Tuning the energy above the undeformed crystal of ZnS (zinc blende) through the shear strain ε_xy

The aim is to find the shear strain ε_xy at which the energy above the undeformed crystal of ZnS (zinc blende) equals 3.5 meV/atom to within 0.2 meV/atom. I use PBE calculations carried out with the unnamed plane-wave code. The settings available to me were +0.29, +0.57, +0.86, +1.14, +1.43, +1.71 and +2 %, and I have no results in between.

My first run, at +0.29 %, gives 0.1 meV/atom. At this point my result was too low. It is known that the energy rises as the crystal is deformed further, so the next setting I chose was +1.14 %, and it yielded 1.5 meV/atom. I continue in the same direction to +1.43 %, as the previous step was too short. It gives 2.4 meV/atom. Moving on in the same direction to +1.71 %, since the last step fell short, I find 3.4 meV/atom. This matches the target of 3.5 meV/atom within the tolerance, so I stopped the search after four runs.